Finding the biaxial strain in the (0001) plane that gives GaN (wurtzite) a chosen volume per atom

I tried to determine the biaxial strain in the (0001) plane at which GaN (wurtzite) reaches a volume per atom of 12.023 Å³, allowing a deviation of 0.030 Å³. All runs were done with PET-OMat-S in UPET. Only -1.5, -0.75, 0, +0.75 and +1.5 % could be used as settings in my runs.

At +0.75 %, where I began, the value came out as 11.898 Å³.

Because stretching a crystal usually gives it more volume, and my value was too low, I tried +1.5 % next and obtained 12.040 Å³.

Because this result is within the tolerance of the target, I did not need any further runs.

Between the runs, the value should pass exactly 12.023 Å³ at about +1.410 %, according to an interpolation.